The goal here is to find, among 9 tungsten vacancies, one with a defect formation energy of 5.172 eV, within 0.060 eV. Candidates were calculated one after another with r2SCAN+rVV10 in VASP.

The table lists the outward shift of the neighbours of the candidates, as obtained in earlier calculations.

```
candidate  crystal structure                                              defect  mean outward shift of neighbours (Å)
W2Te2SeS                P3m1  W vacancy (next to 3 S and 3 Se), cell of 23 atoms                                 0.053
NbW3Se8                 Pmm2           W vacancy (site 3 of 3), cell of 23 atoms                                 0.053
W4TeSe7                 P3m1           W vacancy (site 1 of 4), cell of 35 atoms                                -0.044
NbW2SnS8               P-6m2                         W vacancy, cell of 35 atoms                                 0.089
NbW2MoSe8               Pmm2           W vacancy (site 2 of 2), cell of 23 atoms                                 0.005
WTeS                   P-6m2           W vacancy (next to 6 S), cell of 35 atoms                                 0.198
WTe2                P6_3/mmc                         W vacancy, cell of 23 atoms                                -0.040
WSeS                   P-6m2          W vacancy (next to 6 Se), cell of 23 atoms                                -0.022
W2TeSe3                 P3m1           W vacancy (site 3 of 4), cell of 35 atoms                                -0.035
```

Among tungsten vacancies, a larger outward shift of the neighbours has mostly gone with a higher defect formation energy in earlier results, and the search uses this.

Starting with the W vacancy in WSeS, the calculated defect formation energy is 4.976 eV.

Since the value is too low, the next candidate should have a larger outward shift of the neighbours. That is the W vacancy in NbW2MoSe8, at 0.005 Å, and it yields 5.072 eV.

The result lies below the target. We therefore moved to a larger outward shift of the neighbours and tried the W vacancy in W2Te2SeS (0.053 Å), which gives 4.956 eV.

Contrary to the rule of thumb, the W vacancy in W2Te2SeS took the value further from the target. The outward shift of the neighbours is evidently not the only factor, so the search carries on. Since the value is too low, the next candidate should have a larger outward shift of the neighbours. That is the W vacancy in NbW2SnS8, at 0.089 Å, and it yields 5.161 eV.

This crystal meets the target of 5.172 eV and is the one we wanted. The search took four runs.